We want the biaxial strain in the (0001) plane at which NaTiBrN (R3m) has a volume per atom of 16.3 Å³, with a tolerance of 0.1 Å³. Each run is a MACE-MPA-0 calculation in MACE. Only the following settings can be used in a run: -1.5, 0, +1.5 and +3 %.

At 0 %, the first run gives 16.7 Å³.
The next run uses -1.5 % and gives 16.3 Å³. This choice follows from two facts: the value so far is too high, and stretching a crystal usually gives it more volume.
The result meets the target of 16.3 Å³ within the tolerance. The search stops here.